I looked for the biaxial strain in the (110) plane that brings the strain normal to the plane of TaW3 (Pm-3n) to 0.97 %, within 0.20 %, using EAM in LAMMPS 22 Jul 2025 and trying one setting after another. The settings open to us are -2, -1, +1 and +2 %, and no other values can be run.

I started at −2 % and got 1.80 %.

Since the value was too high and a crystal that is stretched in a plane usually gets thinner across it, the sensible next step was −1 %. It gave 0.89 %. Since this lies within the tolerance, the search was complete after two runs.